At which pressure does the volume per atom of GaB2PN2 (P3m1) come to 8.994 Å³, within 0.030 Å³? I tried to answer this with MACE-MPA-0 calculations in MACE 0.3.16. I could only run the calculations at 0, 4, 8, 12 and 16 GPa, so the answer has to come from those settings.

At 0 GPa, the result is 9.645 Å³. So far the value was too high. It is well established that pressure lowers the volume per atom, so the next setting to try was 4 GPa, and it gave 9.459 Å³. Still not there, although the trend is right. A step further, to 8 GPa, gives 9.290 Å³. By a straight line through the last two points, the target should lie around 15.0 GPa. At 16 GPa, the nearest setting, the result is 8.997 Å³. That result lies within the tolerance, so four runs were all it took.